Suppose we want the volume per atom of WMo3Se8 (Pmm2) to be 21.227 Å³, within 0.050 Å³. At which biaxial strain in the (010) plane does this happen? We find out through calculations with r2SCAN+rVV10, run in VASP. Only -1.5, -0.75, 0, +0.75 and +1.5 % are available as settings for the runs, and any answer must be chosen from among them.

At 0 %, the starting point of the search, the result is 20.725 Å³. With a value that is too low, we can use what physics tells us to pick the next setting. In this case stretching a crystal usually gives it more volume, which points toward +1.5 %, and that setting gives 21.221 Å³. The result lies within the tolerance, which means the search is finished. Reaching 21.227 Å³ took two runs.